# Finding the biaxial strain in the (0001) plane at which Cd2SeS (P3m1) reaches a set strain normal to the plane

We look for the biaxial strain in the (0001) plane that brings the strain normal to the plane of Cd2SeS (P3m1) to 0.93 %, within 0.09 %, calculating each setting with PBEsol in Quantum ESPRESSO. The settings available for the runs are -1, -0.5, +0.5 and +1 %, and no others.

At -0.5 %, the first result is 0.46 %. The value so far is too low. Since a crystal that is stretched in a plane usually gets thinner across it, we move to -1 %, which gives 0.91 %. The result matches the target within the tolerance, so we stop here.